**Looking through crystals that contain arsenic for the right effective electron mass**

Among 9 crystals that contain arsenic, I'm looking for one whose effective electron mass comes to 0.27 mₑ, within 0.01 mₑ. Method: r2SCAN in GPAW 26.7.0, one candidate per run.

For each candidate, the band gap from earlier calculations is as follows.

| candidate | structure | band gap (eV) |
|---|---|---|
| Ca4As2Se | P-6m2 | 0.38 |
| Al3SbAs2 | I-4m2 | 1.52 |
| Al2AsP | R3m | 1.74 |
| Al3AsP2 | Pmm2 | 1.63 |
| Cs3SbAsI9 | P3m1 | 1.63 |
| CsCdAs3O6 | R3 | 3.04 |
| Na2AsPH8O10 | Pm | 5.11 |
| KAs4IO6 | P6/mmm | 2.99 |
| NaLi2As | Heusler | 1.65 |

Earlier results for crystals that contain arsenic show that those with a larger band gap mostly have a larger effective electron mass as well. That guides which candidate to try.

First candidate: Cs3SbAsI9. Its effective electron mass comes out at 0.29 mₑ. Too high. Going to a smaller band gap, I picked Al3SbAs2 (1.52 eV), which gives 0.34 mₑ. Against the rule of thumb, Al3SbAs2 moved away from the target. Band gap is a guide, not the whole story. Since the result is above the target, a crystal with a smaller band gap is chosen next. This is Ca4As2Se, whose band gap is 0.38 eV, and its result is 0.26 mₑ. This crystal fits the target of 0.27 mₑ. The search ends here.